Our goal is to find, among 10 crystals that contain tantalum, a crystal with a minimum direct gap of 1.1 eV, to within 0.1 eV. The minimum direct gap is calculated with PBE in VASP 6.6.1, one candidate at a time.

Each candidate's mean nearest-neighbour distance is already known from earlier calculations, and the table collects them:

| candidate | structure | mean nearest-neighbour distance (Å) |
|---|---|---|
| LuTaO4 | I4_1md | 2.01 |
| LaTaPb2O6 | R-3 | 2.18 |
| TaVO5 | P4/nmm | 1.75 |
| Na2TaNbN4 | C2/m | 2.22 |
| LiTaO3 | R3c | 1.96 |
| Y2TaNbO8 | P2 | 1.99 |
| LuTaSi2O8 | I-4 | 1.74 |
| NaLiTa2O4 | P-3m1 | 2.17 |
| YTaO4 | Cmmm | 2.04 |
| Ta2Pb2O7 | Fd-3m | 2.11 |

Among crystals that contain tantalum, earlier results show that a larger mean nearest-neighbour distance mostly comes with a smaller minimum direct gap. This guides which candidate we try next.

We begin with TaVO5. The calculation gives 1.9 eV. The result exceeds the target. The next choice, Y2TaNbO8, has a larger mean nearest-neighbour distance of 1.99 Å and gives 3.8 eV. With Y2TaNbO8 we actually got further from the target, which the rule of thumb didn't predict. Clearly the mean nearest-neighbour distance doesn't decide everything. Since the value exceeded the target, Na2TaNbN4 was chosen for its larger mean nearest-neighbour distance of 2.22 Å. The result was 1.1 eV. That settles it: this is the crystal we were looking for, found after three runs.